Locating a crystal with a specified band gap among crystals that contain zinc

The question was which of 10 crystals that contain zinc had a band gap of 3.1 eV, within 0.1 eV. The band gap was calculated for one candidate at a time with PBEsol+D3(BJ) in GPAW 26.7.0. Prior to these calculations, PBEsol had been used to relax the crystal structures. The search made use of the mean atomic mass, known for every candidate, as listed in the following table.

| candidate | mean atomic mass (u) |
|---|---|
| Zn3BeSe4 (P-43m) | 65.1 |
| ZnIn2Te4 (I-4) | 115.1 |
| MgZn2CdO4 (Pm) | 41.4 |
| MgZn2CdO4 (P3m1) | 41.4 |
| Zn3SeS2 (I-4m2) | 56.5 |
| Zn4HgSe2S3 (Cm) | 71.6 |
| Mg2ZnO3 (P-3m1) | 27.0 |
| Na2ZnGe (F-43m) | 46.0 |
| Zn3Hg3Te4Se2 (Cm) | 122.2 |
| ZnBeS2 (P3m1) | 34.6 |

For crystals that contain zinc, a higher mean atomic mass had mostly coincided with a smaller band gap in earlier results, so candidates were selected with this in mind.

The search began with MgZn2CdO4 (Pm), which gave 0.7 eV. To bring the value up, the search moved to a lower mean atomic mass: Mg2ZnO3, with 27.0 u, gave 3.0 eV. With this result the crystal being looked for had been found, after two runs.